Candidates come from a set of 12 crystals of space group P-4m2, and MACE-MPA-0 calculations in MACE 0.3.16 give the maximum zone-centre phonon frequency without LO shift of each in turn until one reaches 641.88 cm⁻¹, within 20.00 cm⁻¹.

The following table lists the mean nearest-neighbour distance for each candidate, taken from earlier calculations.

| candidate | mean nearest-neighbour distance (Å) |
|---|---|
| Zr2HfSiS8 | 2.4691 |
| MoSiC2 | 1.9220 |
| ZrTa2GeO8 | 2.0693 |
| Ga3BP2N2 | 2.0088 |
| AlBSb2 | 2.4240 |
| Al3CuP2Te2 | 2.4665 |
| NbFeCo3Cu3 | 2.5446 |
| LiMg2In2Pd3 | 2.7970 |
| ZrTa2SiO8 | 1.9805 |
| MnFeCo2Ni4 | 2.4998 |
| MnCo4Ni3 | 2.4881 |
| Ti2MnAl2FeNi2 | 2.5181 |

Among crystals of space group P-4m2, a larger mean nearest-neighbour distance mostly goes with a lower maximum zone-centre phonon frequency without LO shift, according to earlier results. The search uses this to choose among the candidates.

We start with LiMg2In2Pd3, which gives 329.72 cm⁻¹.

This is too low, so the next candidate has a smaller mean nearest-neighbour distance: AlBSb2, at 2.4240 Å. It gives 407.68 cm⁻¹.

Too low, so we turn to Ga3BP2N2, whose mean nearest-neighbour distance of 2.0088 Å is smaller. It gives 464.04 cm⁻¹.

The result lies below the target. We move to a smaller mean nearest-neighbour distance and take MoSiC2 (1.9220 Å), which yields 705.65 cm⁻¹.

A straight line through the last two results puts the target at a mean nearest-neighbour distance of about 1.9449 Å. Of the remaining candidates, ZrTa2SiO8 comes nearest (1.9805 Å) and gives 655.96 cm⁻¹.

This crystal matches the target of 641.88 cm⁻¹, so no further candidate is needed.